The task is set for AlGa2As2P (Imm2). At which biaxial strain in the (001) plane does its in-plane stress come to 1.0 GPa, within 0.1 GPa? Calculations with PET-OMat-S in UPET are used to answer this. The runs are limited to -1, -0.5, +0.5 and +1 %.

At +0.5 %, a first value of 0.5 GPa is obtained. +1 % is chosen next. The reason is that the current value is too low and more stretching needs more tensile stress. The run at +1 % gives 1.1 GPa.

The target of 1.0 GPa is therefore reached within the tolerance. The search stops here. The exact target, 1.0 GPa, is expected at about +0.917 % by interpolation between the runs.